# Adjusting biaxial strain in the (0001) plane to reach a set Fermi velocity for Ni2Pt (P-3m1)

Task: find the biaxial strain in the (0001) plane at which the Fermi velocity of Ni2Pt (P-3m1) reaches 2.879 ×10⁵ m/s, within 0.004 ×10⁵ m/s. Calculations use AM05 in SIESTA 5.4.2. The available settings are limited to -3, -2, -1 and 0 %, and no runs are possible in between.

Starting at -2 %, the result is 2.908 ×10⁵ m/s. Too high. With one point the trend is unknown, so -3 % is tried next, giving 2.928 ×10⁵ m/s. Fitting a straight line to the last two results puts the target near -0.6 %. A run at -1 %, the nearest available setting, yields 2.878 ×10⁵ m/s. The search ends here, since the result is close enough to the target. Total: three runs.